The question is at which strain along [001] under uniaxial stress the density of InCuW2O8 (P2) reaches 8.03 g/cm³, within 0.01 g/cm³. This can be answered with calculations using PBEsol in VASP 6.6.1. The set of settings is fixed at -2, -1, 0, +1 and +2 %, and runs outside that set are not possible.

A first run at 0 % comes out at 8.07 g/cm³.
The value so far is too high. Since stretching a crystal usually lowers its density, the next setting to try is +2 %, which gives 8.03 g/cm³.
That is within tolerance of the target, so the search stops here.